The question here is which of 13 crystals that contain sodium has an elastic constant C11 of 28 GPa, within 1 GPa. The elastic constant C11 is calculated for one candidate at a time with PBEsol in GPAW.

For each candidate, the volume per atom is known from previous calculations. The values are as follows.

```
candidate   structure  volume per atom (Å³)
Na2PtH4        I4/mmm                 12.72
NaLiHgTe2       P-4m2                 30.10
NaLiSe         P4/nmm                 21.68
Cs2NaSbCl6      Fm-3m                 30.56
NaInTe2        I4/mcm                 29.89
NaAg3I4         P-43m                 35.95
NaAlCd2Te4      I-42m                 33.78
KNaI2            R-3m                 37.52
Na3Sb        P6_3/mmc                 28.79
NaGaS2          I-42d                 22.77
BaNa2BrN       P4/mmm                 24.54
NaBr        rock salt                 26.04
Na2GaIn         F-43m                 22.12
```

For crystals that contain sodium, a larger volume per atom has mostly been found together with a lower elastic constant C11 in earlier results. The search uses this to decide which candidate to calculate next.

For Cs2NaSbCl6, the first crystal calculated, the elastic constant C11 is 43 GPa. With the last result too high, KNaI2 is chosen next for its larger volume per atom of 37.52 Å³. Its calculation gives 23 GPa. From the last two points, a linear estimate suggests a volume per atom of roughly 35.78 Å³. The candidate nearest to this is NaAg3I4, with 35.95 Å³, and its result is 29 GPa. This crystal satisfies the target within the tolerance, which ends the search after three runs.